Question: which of 8 films with (11-20) faces reaches an ionisation energy of 7.441 eV, within 0.070 eV? I answer it one calculation at a time, with vdW-DF-cx in SIESTA. Each candidate's band gap, taken from earlier calculations, is shown below.

| candidate | crystal structure | film | band gap (eV) |
|---|---|---|---|
| InCuO2(11-20) | R3m | 3.5 Å | 0.64 |
| LiCl(11-20) | wurtzite | 9.8 Å | 5.94 |
| InGaZnO4(11-20) | R3m | 8.2 Å | 1.35 |
| Al2CuAgO4(11-20) | P-6m2 | 5.8 Å | 1.17 |
| LiAgCl2(11-20) | R3m | 8.0 Å | 2.99 |
| GaInTe2(11-20) | R-3m | 4.3 Å | 0.66 |
| KCaCO3F(11-20) | P-6m2 | 12.9 Å | 4.35 |
| SrCd2SbP(11-20) | P3m1 | 9.0 Å | 0.57 |

Earlier results for films with (11-20) faces show that those with a larger band gap mostly have a higher ionisation energy. I use this to choose candidates.

I start with LiAgCl2(11-20). Its ionisation energy comes out at 6.768 eV.

That is below the target. Next is KCaCO3F(11-20), with a larger band gap of 4.35 eV. Result: 5.693 eV.

The rule of thumb fails for KCaCO3F(11-20): its result moved away from the target. The band gap alone is not enough. I continue. To bring the value up to the target, we chose a crystal with a larger band gap, namely LiCl(11-20) at 5.94 eV. The result is 7.429 eV.

That is the crystal sought. I needed three runs to find it.